Screening sheets that contain tin by electron affinity

Using rVV10 in VASP 6.6.1, we work through 8 sheets that contain tin, one at a time, in search of an electron affinity of 3.03 eV within 0.08 eV. The following table shows the band gap of each candidate, taken from earlier calculations.

```
candidate           form  band gap (eV)
SnO         single layer          2.501
GeSnI2Br2       3 layers          1.583
SnS             3 layers          1.129
GeSnF4          2 layers          3.790
SnS2        single layer          1.429
GeSnSb4Se8      2 layers          0.240
SnSb2Te4        2 layers          0.351
PtSnSe4         4 layers          0.266
```

Earlier results for sheets that contain tin show that those with a larger band gap mostly have a smaller electron affinity. This guides the choice of candidates.

We calculate SnSb2Te4 first and obtain 4.56 eV. The result is too high. A larger band gap points to SnO, with 2.501 eV, and the calculation gives 3.05 eV. With this value within the tolerance, the search has found its crystal after two runs.